## Which of the crystals of space group I4_1/amd has the density I want?

I look for a density of 17.6 g/cm³, within 0.5 g/cm³, among 12 crystals of space group I4_1/amd. The calculations are done with r2SCAN in the unnamed plane-wave code, one crystal at a time. I already know the mean atomic mass of all candidates. Here it is:

| candidate | mean atomic mass (u) |
|---|---|
| Fe | 55.84 |
| W | 183.84 |
| Co | 58.93 |
| Zn | 65.38 |
| Ru | 101.07 |
| Cd | 112.41 |
| Sn | 118.71 |
| C | 12.01 |
| Ir | 192.22 |
| ZrN2 | 39.75 |
| Sb | 121.76 |
| Nb | 92.91 |

For crystals of space group I4_1/amd, I know from earlier results that the density mostly rises with the mean atomic mass. Where I need a higher density, I pick a candidate whose mean atomic mass is higher.

I start with Zn, whose density comes out at 6.6 g/cm³.

Since the value lies below the target, I choose a crystal with a higher mean atomic mass. This is W (183.84 u), which gives 17.6 g/cm³.

That is within the tolerance, so this is the crystal I was looking for.